Searching crystals of four elements for a target minimum direct gap

This section identifies which of 12 crystals of four elements has a minimum direct gap of 2.84 eV, within 0.07 eV. We calculated candidates one by one with MS2 in VASP 6.6.1. The crystal structures had been relaxed beforehand with r2SCAN. Below, the candidates are listed with their known mean atomic mass.

```
candidate           mean atomic mass (u)
CsNaBeF4 (P6_3)                       34
ZrHf2TiO8 (C2/m)                      52
BaCaHf2O6 (P4/mmm)                    63
Sr2ZrPbO6 (Fm-3m)                     57
RbSn2N3O12 (R-3)                      31
KHf2BiO6 (P4/mmm)                     70
ZrHfTi2O8 (Pm)                        41
BeAg2GeS4 (I-42m)                     53
LaYAl2O6 (P4/mmm)                     38
Zr2SiGeO8 (I-4)                       34
RbSn2P3O12 (R-3)                      34
KZr2BiO6 (P4/mmm)                     53
```

The choice of candidates followed a trend from earlier results for crystals of four elements. In these, the minimum direct gap mostly falls as the mean atomic mass rises. For BeAg2GeS4, the first candidate, the minimum direct gap is 1.11 eV. To raise the result, we chose LaYAl2O6, whose mean atomic mass is lower (38 u). This gives 3.82 eV. A straight line through the last two results points to a mean atomic mass near 43 u. The nearest candidate left is ZrHfTi2O8 (41 u), and it gives 3.78 eV. The value is too high. The next candidate, ZrHf2TiO8, has a higher mean atomic mass of 52 u and gives 2.88 eV. This crystal meets the target of 2.84 eV, and the search ends.